## The maximum zone-centre phonon frequency without LO shift of KIn9Co2 (P6/mmm) as a function of pressure

The question is this. At which pressure does the maximum zone-centre phonon frequency without LO shift of KIn9Co2 (P6/mmm) reach 272.1 cm⁻¹, within 0.8 cm⁻¹? We answer it with calculations using PET-MAD-S 1.6 in UPET. Not every setting can be computed. The runs are limited to 0, 0.5, 1 and 2 GPa.

The search begins at 2 GPa, and this run gives 279.4 cm⁻¹. The first setting tried was the outermost one available. The value it produced was too high. Only one direction is left open. The next run uses 1 GPa and returns 271.6 cm⁻¹. We are now within the tolerance, and the search is complete. For exactly 272.1 cm⁻¹, interpolation between the runs suggests a setting of about 1.064 GPa.